# Finding the pressure that gives CaIrS2O (Cmcm) a chosen density

At which pressure does the density of CaIrS2O (Cmcm) reach 6.93 g/cm³ within 0.03 g/cm³? Determined by calculations with PBE in CP2K 2026.2. Calculations can be run at 0, 2.5, 5, 7.5 and 10 GPa and at no other settings.

Run 1 at 0 GPa: 6.26 g/cm³.

5 GPa comes next, because the value is too low and pressure raises the density. It yields 6.63 g/cm³.

A straight line through the last two results points to about 9.1 GPa. The nearest setting, 10 GPa, gives 6.92 g/cm³.

The search is complete after three runs, as this result lies within tolerance.